At what biaxial strain in the (001) plane does the strain normal to the plane of TiTaSi2Ge2 (F222) come to −0.5 %, within 0.1 %? To answer this, we carried out MACE-MPA-0 calculations with MACE. Only the settings -1.6, -0.8, +0.8 and +1.6 % are accessible in these calculations.

The search begins at −1.6 %, with a result of 0.9 %.

At this point the value is too high. It is known that a crystal that is stretched in a plane usually gets thinner across it. Following this, we chose +0.8 %, which gives −0.5 %.

That result lies within the tolerance, so the search stops after two runs.